Finding the pressure that gives LaScO3 (R-3c) a chosen mean nearest-neighbour distance

We want to find the pressure at which LaScO3 (R-3c) has a mean nearest-neighbour distance of 2.1329 Å, give or take 0.0010 Å. To get there we run PET-MAD-S 1.6 calculations in UPET. Keep in mind that runs are possible only at 0, 2, 4 and 6 GPa, and at no other setting.

The first run is at 0 GPa, and it gives 2.1418 Å.

The result is too high. It helps to recall that pressure usually brings the atoms closer together. Following that, we try 2 GPa, which gives 2.1330 Å.

That is within the tolerance of the target, so the search ends here.